### Tuning the mean nearest-neighbour distance of SiGe (Pmma) by pressure

Goal: find the pressure at which the mean nearest-neighbour distance of SiGe (Pmma) reaches 2.3740 Å, within 0.0030 Å. Calculated with PBEsol in GPAW. Settings are limited to 0, 1.5, 3 and 6 GPa. Other values cannot be run.

First run at 0 GPa: 2.3880 Å.
1.5 GPa is next, because pressure usually brings the atoms closer together and the value so far is too high. It gives 2.3740 Å.
This is within the tolerance of the target. The search ends.